Among 12 point defects in crystals that contain scandium, a crystal is sought whose substitution energy is 3.20 eV ± 0.30 eV. Candidates are calculated one by one with r2SCAN in VASP 6.6.1.

Earlier calculations give the following values of change in volume per atom for the candidates.

| candidate | crystal structure | defect | change in volume (%) |
|---|---|---|---|
| Y2Sc3N5 | Immm | O-doped, cell of 30 atoms | -0.424 |
| ScNi2 | cubic Laves | Zr-doped, cell of 24 atoms | 0.258 |
| Sc2GaInO6 | R3 | Si-doped, cell of 40 atoms | -0.163 |
| ScTiN2 | P4/mmm | Al-doped, cell of 32 atoms | -1.793 |
| Sc3AlN4 | I4/mmm | In-doped, cell of 32 atoms | 2.274 |
| YScInN3 | I4mm | C-doped, cell of 30 atoms | 0.927 |
| Sc3InN2 | P6_3/mmc | As-doped, cell of 36 atoms | 3.711 |
| ScRu | CsCl type | Zr-doped, cell of 32 atoms | 0.343 |
| YSc2N3 | P-3m1 | Zr-doped, cell of 24 atoms | 0.073 |
| ScZnInO4 | R3m | B-doped, cell of 28 atoms | -0.619 |
| ScAl2GaO6 | R3 | Ge-doped, cell of 40 atoms | 2.084 |
| ScAlO3 | R3c | Sn-doped, cell of 40 atoms | 3.966 |

The choice is guided by earlier results for point defects in crystals that contain scandium, in which a larger change in volume per atom was mostly accompanied by a higher substitution energy. The first run, on Sn-doped ScAlO3, yields 7.05 eV. Since the value lies above the target, Ge-doped ScAl2GaO6 is chosen for its smaller change in volume per atom of 2.084 %. It yields 6.21 eV. Too high. Next: Zr-doped ScNi2, with a smaller change in volume per atom (0.258 %). Result: 0.22 eV. A straight line through the last two results puts the target at a change in volume per atom of about 1.166 %. Of the crystals left, C-doped YScInN3 comes nearest, with 0.927 %, and gives 3.37 eV. This crystal is the one sought, and the search ends after four runs.